**Choice of strain along [010] under uniaxial stress for a required band gap in TiSiO4 (P2)**

We need the strain along [010] under uniaxial stress that brings the band gap of TiSiO4 (P2) to 5.72 eV, within 0.01 eV. Runs are made with HSE06 in VASP 6.6.1. The crystal structures were relaxed beforehand with PBEsol. Runs are possible at -1.6, -0.8, 0, +0.8 and +1.6 % only.

We begin at +0.8 % and get 5.75 eV.

That is too high. One run does not show which way to go, so a second run is made at +1.6 %. It gives 5.72 eV.

The target was 5.72 eV. This result is within the tolerance, so the search stops.